Question: at which biaxial strain in the (0001) plane does the volume per atom of SiGeC (P-3m1) reach 14.633 Å³, within 0.050 Å³? Calculations with rev-vdW-DF2 in VASP are used to answer it. Only the following settings can be checked: -3.6, -2.4, -1.2 and 0 %.

At 0 %, the starting point, the result is 14.998 Å³.

At this stage the value is too high. Given that stretching a crystal usually gives it more volume, −1.2 % is the setting to try. It returns 14.655 Å³. That is within tolerance of the target, so the search stops here.